A crystal with an ionisation energy of 8.305 eV within 0.200 eV is sought among 9 films that contain fluorine. The calculations, performed one candidate at a time, employ r2SCAN in the unnamed code.

The following table gives the band gap of the candidates, taken from previous calculations.

| candidate | crystal structure | film | band gap (eV) |
|---|---|---|---|
| Si3SnF(100) | – | 13 Å, H-capped, F at the surface | 0.940 |
| Sr2Fe2Se2OF2(100) | I4/mmm | 4.0 Å | 0.344 |
| Li2TiF6(001) | P4_2/mnm | 18.1 Å | 5.129 |
| KAlClF3(100) | – | 7 Å, Cl at the surface | 5.982 |
| Rb3B3H8F4(001) | – | 10 Å, F at the surface | 5.973 |
| SrF2(110) | fluorite | 4.1 Å | 6.652 |
| Sr10N5Cl2F3(001) | – | 13 Å, Cl at the surface | 1.498 |
| KAlF4(100) | – | 7 Å, F at the surface | 7.467 |
| Li2SnF6(10-10) | P-31m | 8.7 Å | 6.513 |

Within films that contain fluorine, a larger band gap has mostly been found together with a higher ionisation energy in previous results, and this observation informs which candidate is examined next. The initial candidate, Rb3B3H8F4(001), returns an ionisation energy of 6.576 eV. The value lies below the target. The next candidate, KAlF4(100), has a larger band gap of 7.467 eV and gives 9.501 eV. A straight line through the last two results places the target at a band gap of about 6.856 eV. Among the remaining candidates, SrF2(110) (6.652 eV) comes closest and gives 7.399 eV. The search ends without a crystal meeting the target of 8.305 eV. Given the computed values and the selection rule, a suitable crystal should have a band gap in the range 6.652 eV to 7.467 eV, yet no untried candidate lies in that range. The nearest value, 7.399 eV, was obtained for SrF2(110).